## Biaxial strain in the (001) plane as a control parameter for the mean nearest-neighbour distance of AlInSbP (Pmm2)

At which biaxial strain in the (001) plane does the mean nearest-neighbour distance of AlInSbP (Pmm2) reach 2.5709 Å, within 0.0020 Å? This section answers the question with PBE calculations in VASP. Calculations are available only at -2, -1, 0, +1 and +2 %.

The search starts at 0 %, where the result is 2.5503 Å. So far the value is too low. It is known that stretching a crystal usually moves its atoms apart. The next run accordingly used +2 % and obtained 2.5701 Å. The value falls within the tolerance, which ends the search after two runs.